At which biaxial strain in the (001) plane does the volume per atom of ZrHfSi2 (P2_1/m) reach 17.34 Å³ within 0.02 Å³? Determined by calculations with PBE in VASP. Only the settings -0.5, 0, +0.5 and +1 % are available for runs.

The first run, at 0 %, gives 17.45 Å³. As stretching a crystal usually gives it more volume, a value that is too high points to -0.5 %. That run gives 17.35 Å³. The search is complete after two runs, as this result lies within tolerance.